Question: at which strain along [0001] under uniaxial stress does the mean nearest-neighbour distance of GaInSb2 (R3m) reach 2.695 Å, within 0.001 Å? Calculations with PET-OMAD-S in UPET answer it. Runs are possible only at the following settings: -1, 0, +1 and +2 %.

The first run, at +1 %, gives 2.703 Å.

The result so far is too high. As stretching a crystal usually moves its atoms apart, the search moves to 0 %, which yields 2.695 Å.

That is within the tolerance. The search stops here, after two runs.